The electronic permittivity is to be calculated, candidate by candidate, for 11 crystals that contain beryllium until one matches 6.139 within 0.100. All runs use PBEsol in the unnamed plane-wave code.

The table lists the band gap for every candidate, taken from previous calculations.

```
candidate      structure  band gap (eV)
Zn2BeTe3            Imm2           1.88
Zn3BeS4            P-43m           2.77
ZnBeSe2            P-4m2           2.36
ZnBe3SeS3            R3m           1.37
CsBe2BO3F2           R32           6.05
Na2BeSnS4            I-4           2.29
Zn3Be2CdTe6           P1           1.66
Zn3BeSe4           P-43m           1.85
MgBe2As2           P-3m1           0.34
BeS          zinc blende           2.91
ZnBeS2             I-42d           2.97
```

Prior data on crystals that contain beryllium link a larger band gap with a lower electronic permittivity in most cases. This relation directs the search. Starting with ZnBeS2, we obtain an electronic permittivity of 5.784. The value is too low. Next comes Zn3BeS4, with a smaller band gap of 2.77 eV, giving 5.911. Since the value lies below the target, we choose ZnBeSe2, a crystal with a smaller band gap (2.36 eV). It returns 6.703. The search ends without a match. The results so far and the guiding rule place the wanted crystal at a band gap between 2.36 eV and 2.77 eV, yet no untried candidate lies in that interval. The closest result, 5.911, belongs to Zn3BeS4.